### A target in-plane stress for YCuO2 (P6_3/mmc): search over the biaxial strain in the (0001) plane

The task is set for YCuO2 (P6_3/mmc). At which biaxial strain in the (0001) plane does its in-plane stress come to 1.03 GPa, within 0.20 GPa? Calculations with PBEsol in the unnamed code are used to answer this. Available settings: -1, -0.5, +0.5 and +1 %. No other settings can be run.

The starting point is -0.5 %. There, -0.99 GPa is found.

+1 % is chosen next. The reason is that the current value is too low and more stretching needs more tensile stress. The run at +1 % gives 1.90 GPa.

A straight line through the last two runs reaches the target at about +0.55 %. The nearest available setting is +0.5 %. It gives 0.96 GPa.

With this, the tolerance is met after three runs. No further runs are made.